I want the biaxial strain in the (0001) plane at which the minimum direct gap of LiAlSn2O6 (R3) reaches 4.374 eV, within 0.030 eV. I calculate it with HSE06@PBE in GPAW. All structures had been relaxed with PBEsol first. Only -1.2, 0, +1.2 and +2.4 % can be computed, so I stay with those.

Starting point +2.4 %. Result: 3.922 eV. I started at one end of the available settings and the value was too low. Every remaining setting lies on one side. With 0 % the value is 4.395 eV. This is close enough to 4.374 eV. The search ends after two runs. An interpolation between runs puts 4.374 eV at about +0.11 %.